**Matching a target band gap within a set of crystals that contain tellurium**

We search 11 crystals that contain tellurium for one with a band gap of 2.08 eV to within 0.10 eV, running HSE06 calculations in VASP 6.6.1 one candidate at a time. Structural relaxation was done in a separate step with LDA, ahead of these calculations. We already have the mean atomic mass for all candidates, as listed below.

```
candidate,structure,mean atomic mass (u)
Cs2Te,antifluorite,131.14
Rb2Te,antifluorite,99.51
Hg3TeS2,P3m1,132.25
MoTe3O12,Im-3m,41.92
ZnCdHgTe3,Imm2,126.86
K2Zn3TeN2,P6/mmm,53.74
Ag2HgSiTe4,I-42m,119.35
Zn2TeSe,P3m1,84.33
Na2Te,antifluorite,57.86
CdTe,rock salt,120.00
CdPbTe2,P3m1,143.70
```

In earlier results for crystals that contain tellurium, mean atomic mass and band gap mostly move in opposite directions: a higher mean atomic mass tends to mean a smaller band gap. Our first calculation is for K2Zn3TeN2, and it gives a band gap of 1.80 eV. The value falls short, so we look for a lower mean atomic mass. MoTe3O12 has 41.92 u and gives 2.03 eV. That matches the target of 2.08 eV, so this is the crystal we were looking for, found after two runs.